Problem: for CdTe (zinc blende), which biaxial strain in the (001) plane brings the minimum direct gap to 0.574 eV within 0.005 eV? Each trial is a PBEsol calculation in VASP. We may compute the crystal at 0, +0.5, +1 and +1.5 % and at no other setting.

At 0 %, the first run gives 0.645 eV. An end setting was used first and its value is too high. Only one side is left to search, and +0.5 % comes next, with 0.610 eV. A straight line through the last two runs reaches the target at about +1.01 %. The nearest available setting is +1 %, which gives 0.575 eV. The result meets the target 0.574 eV within the tolerance, so no further run is needed.